To identify which of 10 crystals that contain potassium reaches a minimum direct gap of 3.8 eV, within 0.1 eV, the candidates are calculated in turn with PBE in the unnamed code. For each candidate, the mean nearest-neighbour distance from earlier calculations is shown in the table.

| candidate | structure | mean nearest-neighbour distance (Å) |
|---|---|---|
| KScSn2O6 | P4/mmm | 2.1741 |
| KAgPdBr4 | Pmmm | 2.7017 |
| K2MgSnF6 | C2/m | 2.2844 |
| KIn2AgTe4 | I-4 | 2.9109 |
| KBrO3 | R3m | 1.9237 |
| K2TiAs2 | Ibam | 2.8473 |
| KYHf2O6 | Fm-3m | 2.2293 |
| K4ZnP2 | R-3m | 2.8500 |
| KLaHf2O6 | C2/m | 2.1090 |
| KLaZr2O6 | Pmm2 | 2.1918 |

The choice is guided by earlier results for crystals that contain potassium, in which those with a larger mean nearest-neighbour distance mostly have a smaller minimum direct gap. For KBrO3, taken first, the minimum direct gap is found to be 4.0 eV. Too high a value is obtained, so the search moves to a larger mean nearest-neighbour distance. For KLaHf2O6, with 2.1090 Å, the result is 3.8 eV. The crystal sought is thus found after two runs.